**Searching among crystals that contain silicon for a crystal with a set shear modulus**

Which of 11 crystals that contain silicon has a shear modulus of 32 GPa, within 1 GPa? I calculate the shear modulus with GFN1-xTB in tblite 0.8.0, one candidate at a time. The table gives the mean nearest-neighbour distance of each candidate, taken from earlier calculations.

```
candidate    structure  mean nearest-neighbour distance (Å)
Si4Ge3Sn5         P3m1                                2.525
Si6GePb           P3m1                                2.459
Si9SnC2             P3                                2.059
Si5Sn2Pb            Pm                                2.467
Si2Ge3Sn          C222                                2.480
Si4SnC3           P3m1                                1.963
Si4Ge5Sn          Imm2                                2.463
Si2Ge3Sn6Pb         C2                                2.640
Si5Ge7              P3                                2.457
Si4Ge5Sn            Cm                                2.461
Si4Ge6SnPb          P1                                2.481
```

In earlier results for crystals that contain silicon, the shear modulus mostly went down when the mean nearest-neighbour distance went up. This guides the search.

The search begins with Si4SnC3. Its shear modulus is 64 GPa. That is too high, so I take a crystal with a larger mean nearest-neighbour distance next: Si5Ge7, whose mean nearest-neighbour distance is 2.457 Å. It gives 37 GPa. Linear estimate from the last two runs: a mean nearest-neighbour distance of about 2.548 Å. Of those left, Si4Ge3Sn5 (2.525 Å) is nearest and gives 22 GPa. A straight line through the last two results puts the target at a mean nearest-neighbour distance of about 2.480 Å. Of the candidates left, Si2Ge3Sn comes nearest, with 2.480 Å, and it gives 32 GPa. That matches the target of 32 GPa within the tolerance, and I stop after four runs.